**Screening crystals of space group C2 for a given maximum zone-centre phonon frequency without LO shift**

Among 10 crystals of space group C2, which one has a maximum zone-centre phonon frequency without LO shift of 504.5 cm⁻¹, within 10.0 cm⁻¹? HSE06 calculations in the unnamed code are run for one candidate at a time. Known mean atomic mass for each candidate:

```json
[
  {"candidate": "ZnCu2SiSe2S2", "mean atomic mass (u)": 55.3},
  {"candidate": "Li2Al2SeS3", "mean atomic mass (u)": 30.4},
  {"candidate": "Cd2Ge2AsP3", "mean atomic mass (u)": 67.2},
  {"candidate": "Cu4PdSn", "mean atomic mass (u)": 79.9},
  {"candidate": "Cd2Sn2AsP3", "mean atomic mass (u)": 78.8},
  {"candidate": "Cd2Si2AsP3", "mean atomic mass (u)": 56.1},
  {"candidate": "Al2Ag2SeS3", "mean atomic mass (u)": 55.6},
  {"candidate": "Cu4AgSn", "mean atomic mass (u)": 80.1},
  {"candidate": "ZnAg2SiSe2S2", "mean atomic mass (u)": 66.4},
  {"candidate": "ZnAu2SiSe2S2", "mean atomic mass (u)": 88.7}
]
```

For crystals of space group C2, earlier results indicate that the maximum zone-centre phonon frequency without LO shift is mostly lower where the mean atomic mass is higher. The search uses this to decide which candidate to try.

The first candidate is Cd2Ge2AsP3. Its maximum zone-centre phonon frequency without LO shift is 385.2 cm⁻¹.

That is too low. So the next candidate has a lower mean atomic mass: ZnCu2SiSe2S2, with 55.3 u. It gives 495.9 cm⁻¹.

This crystal meets the target. Done.